The aim is to find the strain along [1-100] under uniaxial stress at which the density of Hf6CN5 (P-3m1) reaches 13.837 g/cm³, within 0.006 g/cm³. Calculations with PBEsol in VASP are used to answer this. Runs can be carried out at -1, -0.5, 0, +0.5 and +1 %, and at no other settings.

A first calculation is made at 0 % and gives 13.901 g/cm³. As the result is too high and stretching a crystal usually lowers its density, the search moves to +0.5 %. That run gives 13.870 g/cm³. According to a linear estimate from the last two runs, the target lies at about +1.03 %. A run at the nearest available setting, +1 %, gives 13.838 g/cm³. This lies within the tolerance, and the search ends.